The target is a formation energy of −2.08 eV/atom, within 0.06 eV/atom, among 14 crystals that contain silver. We evaluate the candidates singly with r2SCAN in VASP. The known mean atomic mass of all candidates appears in the table below.

| candidate | structure | mean atomic mass (u) |
|---|---|---|
| Li4AgAuSb2 | P-4m2 | 72.0 |
| Mg4Ag3Au | Im-3m | 77.2 |
| ZnAgAuGeTe4 | P2 | 119.2 |
| LiScAg2Cl6 | Fm-3m | 48.0 |
| AgAu | WC type | 152.4 |
| NaAgF2 | P3m1 | 42.2 |
| Ca3Ag3BiP2 | P-6 | 79.4 |
| Ti2Ta2Cu5Ag | P4mm | 88.3 |
| Ag5Au4 | I4/mmm | 147.5 |
| Al4Ag3 | I4/mmm | 61.6 |
| Nb2Ag | Fmmm | 97.9 |
| GaInAg2Se4 | P222_1 | 89.5 |
| NiCu4AgSn2 | Pm | 82.3 |
| InAg6Sn | P4/mmm | 110.1 |

Earlier work on crystals that contain silver shows the formation energy mostly rising together with the mean atomic mass, so candidates with a higher mean atomic mass are expected to have a higher formation energy.

The search starts with Al4Ag3 and yields −0.02 eV/atom.

Too high. The next candidate, NaAgF2, has a lower mean atomic mass (42.2 u) and yields −2.07 eV/atom.

It is the crystal the search is after, so no further candidate is checked.